Adjusting the biaxial strain in the (0001) plane to reach a target volume per atom in SiC (R3m)

At which biaxial strain in the (0001) plane does the volume per atom of SiC (R3m) come to 10.005 Å³, within 0.040 Å³? This is found out here by a series of calculations with EDIP, carried out in LAMMPS. It should be kept in mind that runs are possible at -2.4, -1.2, 0, +1.2 and +2.4 % and at no other settings.

At 0 %, the first run gives 10.377 Å³. So far the result is too high. It is known that stretching a crystal usually gives it more volume. Accordingly, −1.2 % is tried next, and 10.187 Å³ is obtained. A linear estimate from the last two runs puts the target at about −2.3 %. Since the nearest setting that can be used is −2.4 %, the next run is made there. It gives 9.992 Å³. This is within the tolerance, so the search is complete.